Strain along [100] under uniaxial stress as a means of setting the transverse strain of HfTi3Si2Ge2 (Pm)

This study identifies, by calculation, the strain along [100] under uniaxial stress required for the transverse strain of HfTi3Si2Ge2 (Pm) to equal 0.25 % within 0.05 %. All runs use PBE as implemented in CP2K. Runs are available exclusively at -2, -1, +1 and +2 %, and no intermediate settings were examined.

An initial run at -2 % yields 0.49 %. The present value is too high. Because a crystal that is stretched in one direction usually shrinks across it, the appropriate next setting is -1 %, and this yields 0.24 %. The target is reproduced within the tolerance, and the search terminates at this point.